## Finding the thickness of a film with (001) faces at which CrB (Cmcm) reaches a target net spin moment per atom

In this section I look for the thickness of a film with (001) faces that brings the net spin moment per atom of CrB (Cmcm) to 0.184 μB, within 0.007 μB, with calculations done in VASP at the PBEsol level. Only the settings 5.8, 8.7, 11.6 and 14.5 Å were available for the runs.

The search begins at 14.5 Å, where the result is 0.127 μB.

A value below the target was obtained in the first run, which used a setting at one end of the range. The search is therefore continued on the one remaining side, with 11.6 Å. The result is 0.153 μB.

The last step went in the right direction but not far enough, so the next run was made further on at 5.8 Å, which gives 0.276 μB.

Because the target falls between the values at 5.8 Å and 11.6 Å, I ran the next calculation at 8.7 Å, in between, and obtained 0.186 μB.

As this falls within the allowed deviation from 0.184 μB, the search stopped here, having taken four runs in total.